Searching crystals with the half-Heusler structure for a wanted density

Which of 11 crystals with the half-Heusler structure has a density of 6.54 g/cm³, within 0.40 g/cm³? We calculate the density for one candidate at a time. Each run uses PBEsol in VASP.

The mean atomic mass is already known for each candidate. The table lists it.

| candidate | mean atomic mass (u) |
|---|---|
| TaIrSi | 134 |
| IrMoSi | 105 |
| NaZnP | 40 |
| ErNiSb | 116 |
| HgPtSn | 171 |
| CsKSe | 84 |
| CeSeO | 78 |
| TiAlAu | 91 |
| NiReSb | 122 |
| ZrPdGe | 90 |
| LiTbSi | 65 |

Earlier results for crystals with the half-Heusler structure show a trend. Those with a higher mean atomic mass mostly have a higher density. We use this to choose the next candidate. The first calculation is for NaZnP. It gives 3.57 g/cm³. Too low. We move to a higher mean atomic mass and choose LiTbSi (65 u). The result is 5.56 g/cm³. Draw a straight line through the last two points. It meets the target at a mean atomic mass of about 77 u. We take CeSeO, with 78 u, which gives 6.46 g/cm³. The result is close enough to the target. This crystal is the answer.